Searching among crystals that contain sulfur for a given volume per atom

The problem is to find which of 13 crystals that contain sulfur has a volume per atom of 20.90 Å³, within 0.30 Å³. The volume per atom is calculated with r2SCAN in the unnamed code, for one candidate at a time.

For all candidates, the mean atomic mass is known in advance. The values are as follows.

| candidate | mean atomic mass (u) |
|---|---|
| Cu2AgC3S3N3 (Cm) | 34.1 |
| In2Au2SeS3 (C2) | 99.8 |
| AuSbS3 (C2/c) | 83.0 |
| GaIn3Te2S4 (Cm) | 79.8 |
| LaZnSbS (P4/nmm) | 89.5 |
| Ga2S3 (Cc) | 47.1 |
| In2CuAgS4 (I-4) | 66.2 |
| Zr2TeSO2 (P2_1) | 62.4 |
| ZnCd5Se3S3 (P3m1) | 80.0 |
| MgZnS2 (P3m1) | 38.5 |
| ScAgS2 (R3m) | 54.2 |
| Sn3PbSeS3 (Imma) | 92.3 |
| Li3PS4 (Pmn2_1) | 22.5 |

The choice is guided by a tendency seen in earlier results for crystals that contain sulfur: a higher mean atomic mass mostly goes with a larger volume per atom.

The first candidate is Li3PS4. Its volume per atom comes out as 19.68 Å³.

The result falls short of the target. We therefore turn to MgZnS2, whose mean atomic mass is higher at 38.5 u, and obtain 21.13 Å³.

This meets the requirement, and the search is complete after two runs.